Calculations with PET-OMat-S+D3(BJ), run in UPET 0.3.1, can tell us at which biaxial strain in the (001) plane the volume per atom of Sr2HfTiO6 (Amm2) comes to 13.296 Å³, within a tolerance of 0.050 Å³. It helps to keep in mind that the calculations cover just -1.5, 0, +1.5 and +3 %, and nothing beyond these settings.

The search opens at −1.5 %, with a result of 12.906 Å³. The value so far is too low. Since stretching a crystal usually gives it more volume, the next setting to try is 0 %, on the side this points to. It gives 13.148 Å³.

Drawing a straight line through the two most recent results points to about +0.9 %. We take the closest setting, +1.5 %, and get 13.398 Å³. Two adjacent settings, 0 % and +1.5 %, produce results on opposite sides of 13.296 Å³, but both are too far from it to count. The search therefore finds no suitable setting. The closest result belongs to +1.5 %, at 13.398 Å³, and linear interpolation between the two puts the target near +0.9 %.